## A worked search: the minimum optical phonon frequency of crystals with the half-Heusler structure

In this example we had 8 crystals with the half-Heusler structure and wanted to find one with a minimum optical phonon frequency of 174.9 cm⁻¹, within 2.0 cm⁻¹. We calculated the minimum optical phonon frequency with SevenNet-l3i5+D3(BJ) in SevenNet, one candidate at a time.

Earlier calculations had given us the volume per atom for each candidate. The table below lists them.

| candidate | volume per atom (Å³) |
|---|---|
| NbRhPb | 20.216 |
| HfRhP | 17.049 |
| ScPdP | 18.267 |
| NbRhGe | 17.447 |
| NbRhSi | 16.607 |
| HfRhBi | 21.494 |
| ScPdSb | 20.767 |
| ScPdAs | 19.095 |

Among crystals with the half-Heusler structure, a larger volume per atom had mostly gone together with a lower minimum optical phonon frequency in earlier results. This pattern helped us decide which candidate to try.

The first candidate was ScPdSb, and its minimum optical phonon frequency came out as 172.2 cm⁻¹. We were below the target. Following the rule of thumb, we tried NbRhPb, whose volume per atom of 20.216 Å³ is smaller. The result was 142.4 cm⁻¹. With NbRhPb the value went the wrong way, even though the rule of thumb said otherwise. The volume per atom was clearly not the only factor. We kept searching. We were below the target. Following the rule of thumb, we tried NbRhGe, whose volume per atom of 17.447 Å³ is smaller. The result was 174.3 cm⁻¹. This crystal met the target of 174.9 cm⁻¹ within the tolerance, so we stopped.